Adjusting the density of H4C9N2O (C2/m) by pressure

The question for H4C9N2O (C2/m) is at which pressure its density reaches 1.842 g/cm³, within 0.010 g/cm³. We answer it with vdW-DF3-opt2 calculations in Quantum ESPRESSO 7.5. The calculations can only be run at the following settings: 0, 1, 2 and 4 GPa.

Our first run is at 2 GPa. It gives 1.876 g/cm³.

Our current result is too high. We know from physics that pressure raises the density. This points to 0 GPa as the next setting, and the calculation gives 1.730 g/cm³.

With the target between the values at 0 GPa and 2 GPa, the next setting is 1 GPa, between the two, and the result is 1.812 g/cm³.

The settings 1 GPa and 2 GPa are neighbours in the available range, and the target of 1.842 g/cm³ lies between their results, yet neither result falls within the tolerance. The closer of the two is 1 GPa, with 1.812 g/cm³. A straight line between the two results reaches the target at about 1.5 GPa.